Which of 9 crystals of space group Imm2 has a longitudinal speed of sound of 4.359 km/s, within 0.070 km/s? We answer this by calculating the longitudinal speed of sound of one candidate after another with PET-MAD-S 1.6+D3(BJ) in UPET.

Earlier calculations give the volume per atom for every candidate, as listed in the following table.

```
candidate     volume per atom (Å³)
In3SbAsP                    29.067
Al3SbAsP                    23.770
Al4BSb5                     26.549
Cd4HgTe4Se                  33.349
In5As3P2                    26.910
Ga3SbAsP                    23.424
TaNbBi2                     22.506
Cs3Rb2Ca2As3                37.239
Ga2InSb3                    30.312
```

Earlier results for crystals of space group Imm2 show that those with a larger volume per atom mostly have a lower longitudinal speed of sound. This guides the choice of candidates.

For Cs3Rb2Ca2As3, the first candidate, the longitudinal speed of sound comes out as 3.154 km/s. The value is too low. We therefore turn to In3SbAsP, whose volume per atom is smaller at 29.067 Å³, and obtain 4.042 km/s. From the last two results, a linear estimate suggests a volume per atom of about 26.150 Å³. Among the remaining crystals, Al4BSb5 (26.549 Å³) is closest, and its value is 4.841 km/s. Linear estimation from the last two results points to a volume per atom of about 28.068 Å³. We take In5As3P2, whose volume per atom of 26.910 Å³ is the closest available, and obtain 4.248 km/s. The search ended without a match. The results so far and the rule that guided the search place the wanted crystal at a volume per atom between 26.549 Å³ and 26.910 Å³, but none of the untried candidates falls in that range. The closest value came from In5As3P2, at 4.248 km/s.